Which of the 8 crystals that contain nitrogen has a minimum direct gap of 2.679 eV, within 0.050 eV? To answer this, candidates were calculated one after another with RPBE in Elk. The structures were not relaxed in this step but had already been optimised with PBE.

Below, the candidates are listed together with their previously known mean atomic mass.

| candidate | mean atomic mass (u) |
|---|---|
| YGaN2 (P-4m2) | 46.7 |
| Al2InN3 (Immm) | 35.1 |
| GaAlN2 (P-4m2) | 31.2 |
| ScGaN2 (P-4m2) | 35.7 |
| Sc2InN3 (Immm) | 41.1 |
| Y2InN3 (Immm) | 55.8 |
| Y2ScAlN4 (R-3m) | 38.2 |
| AlN (wurtzite) | 20.5 |

The selection relied on a trend seen in earlier results for crystals that contain nitrogen, in which a higher mean atomic mass usually accompanies a smaller minimum direct gap. Sc2InN3 was calculated first, with a minimum direct gap of 1.690 eV. To raise the value, a candidate with a lower mean atomic mass was selected. GaAlN2, with 31.2 u, gave 2.698 eV. This crystal thus satisfies the target of 2.679 eV and concludes the search.